Among 9 crystals that contain silicon, we look for a density of 6.4 g/cm³, within 0.1 g/cm³, and run rSCAN in VASP on one candidate at a time.

The table lists the mean atomic mass of each candidate, which is already known.

\begin{tabular}{lrr}
\hline
candidate & structure & mean atomic mass (u) \\
\hline
Si6SnC & P-42m & 37 \\
CdSiO3 & R-3c & 38 \\
Ti4PdPt3Si2Sn2 & Cmm2 & 98 \\
Si3C & P3m1 & 24 \\
ZrTi2TaSi8 & Pmm2 & 49 \\
Si3Ge7 & R3m & 59 \\
Mg2SiGeO6 & C2/m & 25 \\
SiGe & P-3m1 & 50 \\
VCoSi & half-Heusler & 46 \\
\hline
\end{tabular}

Among crystals that contain silicon, a higher mean atomic mass mostly goes with a higher density, according to earlier results. The search uses this to pick the next candidate.

For Si6SnC, the first candidate, we obtain a density of 3.3 g/cm³. Since the value lies below the target, we choose a higher mean atomic mass and calculate Si3Ge7 (59 u), which gives 4.5 g/cm³. A linear estimate from the last two results suggests a mean atomic mass of about 94 u. Among those left, Ti4PdPt3Si2Sn2 is closest with 98 u. Its result is 8.9 g/cm³. The screening stops at this point. For the target of 6.4 g/cm³, the results so far and the guiding rule call for a mean atomic mass between 59 u and 98 u. None of the candidates still untried lies in that interval. Of the crystals computed, Si3Ge7 comes closest, with 4.5 g/cm³.